**Finding the biaxial strain in the (001) plane that gives Ni3RuSi2Ge2 (Pm) a chosen density**

For Ni3RuSi2Ge2 (Pm), what biaxial strain in the (001) plane gives a density of 7.666 g/cm³ within 0.010 g/cm³? Calculations with MACE-MPA-0, done in MACE, will tell us. Only a fixed set of settings is available for the runs, namely -3, -2, -1 and 0 %.

At 0 %, the starting point, the calculation yields 7.449 g/cm³. The result so far is too low. Since stretching a crystal usually lowers its density, the next setting should lie on the side that corrects this, so we ran -1 %, which gave 7.521 g/cm³. From a linear estimate based on the last two runs, about -3.0 % should reach the target. The closest setting available is -3 %, giving 7.665 g/cm³. That is close enough to the target of 7.666 g/cm³, and no further runs were needed. In total the search took three runs.